Tuning the minimum direct gap of CdS (zinc blende) by strain along [110] under uniaxial stress

Goal: a minimum direct gap of 2.81 eV (within 0.01 eV) for CdS (zinc blende), reached by changing the strain along [110] under uniaxial stress. Calculations were done with mTASK in VASP. The structures used here had been relaxed beforehand with HSE06. Only the settings 0, +1, +2 and +3 % were available for the runs.

We started at +1 %, which gave 2.88 eV.

The value was above the target. Since the direction was not yet known, we tried +3 % next and got 2.81 eV.

This was within the tolerance, so the search ended after two runs.